## Finding the strain along [1-100] under uniaxial stress that gives HfTa2MoC4 (R3m) a target transverse strain

The aim is to find the strain along [1-100] under uniaxial stress at which HfTa2MoC4 (R3m) has a transverse strain of 0.3 % to within 0.1 %, using r2SCAN in VASP. The settings open to us are limited to -3, -1.5, +1.5 and +3 %.

We started at +3 %, which gives -0.7 %. A crystal that is stretched in one direction usually shrinks across it, as is well established. With the value too low, the search moves to -1.5 % and obtains 0.4 %.

Close enough to 0.3 %, so the search is complete. By interpolation, the value 0.3 % itself lies at about -1.09 %.